A crystal with a set longitudinal speed of sound, sought among crystals of space group P4mm

The 10 candidates are crystals of space group P4mm, and the aim is a longitudinal speed of sound of 6.54 km/s within 0.10 km/s. Calculations use PBE in VASP, one candidate per run.

Values of mean nearest-neighbour distance from earlier calculations are given for each candidate in the table below.

| candidate | mean nearest-neighbour distance (Å) |
|---|---|
| NbCr2MoN2 | 2.0473 |
| Ba2TiPbO6 | 2.1626 |
| Hf2CdAg | 2.9893 |
| Rb2Na2PBr | 3.1127 |
| K2Na2PBr | 3.0301 |
| Cs2Na2PBr | 3.2135 |
| K2Ca2AsP | 3.0393 |
| WMoSi2Ge2 | 2.6420 |
| Sr2TiPbO6 | 2.1071 |
| Ba2ZrTiO6 | 2.1963 |

The choice was guided by earlier results for crystals of space group P4mm: where the mean nearest-neighbour distance is larger, the longitudinal speed of sound is mostly lower. The search starts with K2Ca2AsP, for which a longitudinal speed of sound of 4.12 km/s is obtained. The value lies below the target. A smaller mean nearest-neighbour distance is therefore sought, and Ba2ZrTiO6, at 2.1963 Å, gives 6.45 km/s. This crystal matches the target, so the search is stopped. Total: two runs.